## Finding the share of Sn replaced by Ge that gives Si3Sn (P3m1) a chosen mean nearest-neighbour distance

Calculations with r2SCAN in the unnamed plane-wave code are used to find the share of Sn replaced by Ge at which the mean nearest-neighbour distance of Si3Sn (P3m1) comes to 2.4210 Å, within 0.0030 Å. The available runs cover 0, 33.3, 66.7 and 100 % and nothing in between.

Starting from 66.7 %, the calculation gives 2.3893 Å.

That is too low, and a single run does not show which way to go, so a second run follows at 33.3 %. It gives 2.4035 Å.

Since the last step helped but fell short, the next run is at 0 %, further in the same direction. It returns 2.4230 Å.

This lies close enough to the target to end the search.

Here are all the runs from this search, in the order they were carried out.

| share replaced (%) | mean nearest-neighbour distance (Å) |
|---|---|
| 66.7 | 2.3893 |
| 33.3 | 2.4035 |
| 0 | 2.4230 |